The task is to identify which of 14 films with (010) faces reaches an electron affinity of 3.733 eV within 0.090 eV. Calculations with PBEsol in the unnamed plane-wave code treat one candidate at a time.

For each candidate, the band gap is known from earlier calculations and is given below.

| candidate | crystal structure | film | band gap (eV) |
|---|---|---|---|
| Al2GaAsP2(010) | Imm2 | 5.9 Å | 0.24 |
| Ta2O5(010) | Cmmm | 13.0 Å | 0.93 |
| Mg2Zn2CdTe5(010) | Imm2 | 4.4 Å | 2.14 |
| CaO2(010) | C2/c | 3.5 Å | 2.92 |
| NbAlO4(010) | Pnc2 | 4.6 Å | 3.91 |
| GaInAsP(010) | Cm | 8.1 Å | 1.09 |
| ScInN2(010) | Cm | 3.5 Å | 1.36 |
| Ga4SbAsP2(010) | Cm | 4.0 Å | 1.52 |
| AlGaIn2P4(010) | Cm | 8.0 Å | 1.27 |
| Ga2O3(010) | Pbcn | 5.0 Å | 1.26 |
| HfSiO4(010) | Cmmm | 9.8 Å | 1.01 |
| GaIn2AsP2(010) | Cc | 12.3 Å | 1.00 |
| AlIn2SbP2(010) | Imm2 | 10.6 Å | 0.34 |
| Mg2Zn4Te3S3(010) | Cm | 18.5 Å | 1.35 |

Within films with (010) faces, earlier results link a larger band gap to a smaller value of electron affinity in most cases. The candidates are chosen accordingly.

1. First, Mg2Zn2CdTe5(010) is calculated, giving an electron affinity of 3.425 eV.
2. To raise the value, the next candidate is Ga4SbAsP2(010), with a smaller band gap of 1.52 eV. Its result is 3.742 eV.

The crystal therefore meets the requirement, and no further candidate is examined.